## SiO2 (P3_221): finding the thickness of a film with (0001) faces that gives a chosen band gap

Which thickness of a film with (0001) faces puts the band gap of SiO2 (P3_221) at 4.24 eV, within 0.01 eV? Calculations with LAK in VASP 6.6.1 settle it. Geometries come from an earlier relaxation with r2SCAN. Runs are only available at 5.5, 7.3, 9.1 and 10.9 Å.

Starting at 9.1 Å: 4.39 eV. Too high, but one run can't show which way to move. A second run at 10.9 Å: 4.42 eV. The step went the wrong way. At 5.5 Å, on the other side, I get 4.25 eV. That is close enough, so the search stops after three runs.